The band gap of GeO2 (Pbcn) is to be brought to 3.463 eV, within 0.020 eV, by adjusting the biaxial strain in the (001) plane. All runs use TASK in GPAW. All calculations start from geometries previously relaxed with r2SCAN. Calculations are available only at the following settings: -1.5, -0.75, 0, +0.75 and +1.5 %.

At 0 %, the initial calculation yields 3.506 eV. The first value lies above the target. To determine which way to proceed, a second calculation is made at -1.5 %, giving 3.726 eV.

The value moved further from the target, so the other side is tried: at +1.5 %, the value is 3.288 eV. The target lies between the results at 0 % and +1.5 %, so +0.75 % is tried next. It gives 3.396 eV. Between 0 % and +0.75 %, two neighbouring settings, the result passes through the target of 3.463 eV. Neither setting, however, gives a value within the tolerance, so the search finds no match. The nearest value is 3.506 eV, obtained with 0 %. Interpolating linearly gives an estimate of about +0.29 % for the target.